Which of 9 point defects in crystals that contain copper reaches a change in volume per atom of 4.9 %, within 0.2 %? Each candidate is calculated in turn with r2SCAN+D3(BJ) in VASP. The table below lists the distance to the site's neighbours of every candidate, taken from earlier calculations.

```
candidate  crystal structure                                           defect  mean distance to neighbours (Å)
CuTe                    Pmmn                                         12.5% Bi                            2.776
Cu2TeS                  P4mm                                           25% Br                            2.526
CaCu2O3                 Pmmn                                          16.7% H                            1.657
CuAu2Sn3            P6_3/mmc                                           25% Ga                            2.782
Ta2CuS4                 P3m1                        C-doped, cell of 28 atoms                            1.922
Cu3Ag                 P4/mmm  16.7% Au, −2% biaxial strain in the (001) plane                            2.663
CuBiSCl2                Cmcm                                           25% Zn                            2.422
CuSeCN                   R3m                       As-doped, cell of 32 atoms                            1.868
CuC2S2N2                 P-1                                            25% B                            1.279
```

Earlier results for point defects in crystals that contain copper show that those with a larger distance to the site's neighbours mostly have a larger change in volume per atom. The choice of candidate follows this rule.

The search starts with As-doped CuSeCN, which gives -0.7 %.

The result is too low, which points to a larger distance to the site's neighbours. The next candidate is therefore Cu2TeS with 25% Br, with a distance to the site's neighbours of 2.526 Å, and it gives 4.9 %.

The crystal sought is thus found, its value meeting the target of 4.9 % within the tolerance.